Finding the strain along [1-100] under uniaxial stress that gives SiTe2 (CdI2 type) the wanted volume per atom

Question: at which strain along [1-100] under uniaxial stress does SiTe2 (CdI2 type) reach a volume per atom of 28.85 Å³, to within 0.01 Å³? The answer comes from rVV10 calculations run in Quantum ESPRESSO 7.5. The available runs cover -2.4, -1.2, 0, +1.2 and +2.4 %, and nothing in between or beyond.

Starting at 0 %, we get 28.73 Å³. The value so far is too low. Since stretching a crystal usually gives it more volume, the next setting to try is +2.4 %, which gives 28.85 Å³. This lands within the tolerance around the target of 28.85 Å³, so no further runs are needed.